Which of 10 crystals that contain tungsten has a formation energy of -1.0760 eV/atom, within 0.1000 eV/atom? The formation energy is calculated with LDA in VASP, one candidate at a time. The table lists the mean nearest-neighbour distance of each candidate from earlier calculations.

```
candidate,mean nearest-neighbour distance (Å)
WMoSi3Ge (P4mm),2.589
WO3 (P4/ncc),1.831
CsKWF6 (P4_2/mmc),2.172
TiWC (P3m1),2.093
WMo3N4 (P-3m1),2.142
NbWSe2S2 (P3m1),2.461
AlW (Cmme),2.656
W2MoGe6 (C222),2.624
TaWSe2S2 (P3m1),2.461
WS2 (R3m),2.392
```

The choice is guided by earlier results. For crystals that contain tungsten, a larger mean nearest-neighbour distance mostly means a higher formation energy.

The first candidate is WMoSi3Ge. Its formation energy comes out at -0.4082 eV/atom. Since the result is too high, the next choice is WS2, with a smaller mean nearest-neighbour distance of 2.392 Å. The calculation gives -1.0240 eV/atom. This is within the tolerance. The search is complete.